Suppose we need the band gap of BiVO4 (I4_1/amd) to be 2.42 eV, within 0.02 eV. Calculations with LDA in SIESTA tell us which biaxial strain in the (001) plane achieves this. The crystal structures had been relaxed beforehand with PBE. Calculations are available only at the following settings: -2.4, -1.2, 0, +1.2 and +2.4 %.

Starting at 0 %, the result is 2.64 eV. The value is above the target, but a single run does not show the direction, so we try +2.4 % next and obtain 2.84 eV.

The last two runs, joined by a straight line, suggest about −2.6 %. We therefore try −2.4 %, the nearest available setting, which gives 2.42 eV. Since this agrees with 2.42 eV within the tolerance, the search is complete after three runs.